At which biaxial strain in the (11-20) plane does the mean nearest-neighbour distance of ZnSiN2 (P3m1) reach 1.799 Å, within 0.001 Å? Calculations with PBE in VASP are used to find out. Only the settings 0, +1, +2 and +3 % can be computed.

A first calculation at 0 % yields 1.792 Å. It is established that stretching a crystal usually moves its atoms apart. With the value so far too low, the search continues at +1 %. The result is 1.795 Å. The last two runs, joined by a straight line, meet the target near +2.3 %. Of the available settings, +2 % is closest. It gives 1.799 Å. The search ends here, after three runs. The result is within the tolerance.